Mean nearest-neighbour distance of AlB3As2P2 (Cm) as a function of thickness of a film with (010) faces

At what thickness of a film with (010) faces does the mean nearest-neighbour distance of AlB3As2P2 (Cm) reach 2.0262 Å, within 0.0020 Å? Calculations with PET-OMat-S+D3(BJ) in UPET are used to answer this. Calculations are available only at 3.4, 5.1, 6.8 and 8.5 Å.

The first run, at 5.1 Å, gives 2.0210 Å. The result is too low. With only one point the direction is unknown, so the next run is at 3.4 Å, giving 1.9589 Å.

This step was in the wrong direction. Going to 8.5 Å, on the opposite side, gives 2.0294 Å. The runs at 5.1 Å and 8.5 Å lie on either side of the target. At 6.8 Å, between them, the value is 2.0253 Å. This run is within the tolerance, and the search concludes after four runs.